Looking through crystals that contain gallium for a suitable minimum direct gap

The question here is which of 11 crystals that contain gallium has a minimum direct gap of 7.0 eV, within 0.1 eV. The minimum direct gap is calculated one candidate at a time with PBE0 in VASP. The crystal structures used here had been relaxed beforehand with a different method, r2SCAN. Each candidate's mean atomic mass is known in advance and appears in the table below.

| candidate | structure | mean atomic mass (u) |
|---|---|---|
| Y3ScGa2N6 | C2/m | 45 |
| Ga7As6P | R3 | 69 |
| Al2GaIn5Se8 | C2 | 83 |
| Sc3GaO6 | R3 | 30 |
| Li2GaInS4 | I-42m | 41 |
| Ga3Sb2As | Imm2 | 88 |
| Ga2SbAs | P-4m2 | 84 |
| AlGa2InAs4 | P3m1 | 73 |
| GaInS3 | R3c | 56 |
| Ga2AsP | P-4m2 | 61 |
| GaIn2Sb2P | I-4m2 | 96 |

Earlier results for crystals that contain gallium show that those with a higher mean atomic mass mostly have a lower value of the minimum direct gap. This was used to guide the choice of candidates. The search starts with Al2GaIn5Se8, which gives 1.4 eV. Since the result is below the target, a crystal with a lower mean atomic mass is chosen next. This is Sc3GaO6, whose mean atomic mass is 30 u, and it gives 7.0 eV. With this value inside the tolerance, this crystal is the one that was looked for.